The search seeks, among 10 films that contain gallium, one with an ionisation energy of 6.71 eV to within 0.06 eV, calculating each candidate in turn with HSE06@PBE in GPAW 26.7.0. The calculations use structures relaxed earlier with PBE. The table lists the band gap of each candidate as obtained in earlier calculations.

| candidate | crystal structure | film | band gap (eV) |
|---|---|---|---|
| GaN(10-10) | wurtzite | 8.4 Å | 2.64 |
| AlGa3As2P2(010) | Cm | 9.9 Å | 1.55 |
| GaAlAs2(100) | P-4m2 | 10.2 Å | 1.42 |
| AlGaSbAs(010) | Cm | 8.4 Å | 1.54 |
| AlGa2AsP2(11-20) | P3m1 | 4.0 Å | 2.65 |
| Al5GaN6(10-10) | P31m | 9.4 Å | 4.03 |
| GaAl3N4(11-20) | P3m1 | 4.7 Å | 2.95 |
| GaBAs2(11-20) | R3m | 7.5 Å | 1.28 |
| GaAlN2(11-20) | P3m1 | 6.3 Å | 3.41 |
| Al5GaAs4P2(010) | Cm | 6.0 Å | 0.97 |

In earlier results for films that contain gallium, those with a larger band gap mostly showed a higher ionisation energy. Candidates are chosen with this in mind.

Starting with GaAlAs2(100), the result is 5.50 eV. Too low, so the search turns to a larger band gap, choosing GaAlN2(11-20) (3.41 eV), which gives 6.73 eV. The search ends here, as this crystal fulfils the requirement.